The strain along [010] under uniaxial stress at which the volume per atom of NiRuSi2 (P2_1) equals 11.920 Å³, to within 0.007 Å³, is found by calculations in VASP with PBEsol. The set of settings for which results can be obtained is limited to -2, -1, 0, +1 and +2 %.

The first run, at 0 %, gives 11.960 Å³. The current result is too high. It is known that stretching a crystal usually gives it more volume. The search therefore moves to −1 %, which yields 11.925 Å³. The tolerance is met, so no further run is needed.